We want to find, among 10 crystals that contain silicon, a crystal whose transverse speed of sound is 4.291 km/s, allowing 0.070 km/s. The transverse speed of sound is calculated for one candidate after another with PBE in the unnamed plane-wave code.

Before choosing, we list the mean nearest-neighbour distance of each candidate, which earlier calculations have already provided.

```
candidate	structure	mean nearest-neighbour distance (Å)
ZnSiN2	P2_1/c	1.814
SrAl2GaSi	P-3m1	2.701
WSiGe	P4/mmm	2.648
FeCo2Si	Heusler	2.435
LuScSi2O7	C2	1.737
Pd2Si	I4/mmm	2.483
Si3Ge4Sn	P-43m	2.472
Si14Ge4SnC	P1	2.269
CoSi2	I4/mmm	2.338
Zn2Cd2SiGeS8	C2/m	2.397
```

Earlier results for crystals that contain silicon show that those with a larger mean nearest-neighbour distance mostly have a lower transverse speed of sound, and this guides the choice.

The search begins with SrAl2GaSi, whose transverse speed of sound turns out to be 2.755 km/s. That is too low, so we turn to a crystal with a smaller mean nearest-neighbour distance: Si14Ge4SnC, whose mean nearest-neighbour distance is 2.269 Å. It gives 4.254 km/s. The search is complete after two runs, since this crystal meets the requirement.